Calculations with rev-vdW-DF2 in VASP 6.6.1 are used to locate the biaxial strain in the (0001) plane at which NbWS4 (P-6m2) has a strain normal to the plane of 0.216 %, within 0.050 %. Calculations are available only at -1.6, -0.8, +0.8 and +1.6 %.

The initial run is made at -1.6 % and gives 0.468 %. It is known that a crystal that is stretched in a plane usually gets thinner across it. Given a result that is too high, the search continued with +0.8 %, which gave -0.221 %. A straight line through the previous two results crosses the target at about -0.72 %. Taking the nearest available setting, -0.8 %, yields 0.236 %. With this result inside the tolerance, the search is complete.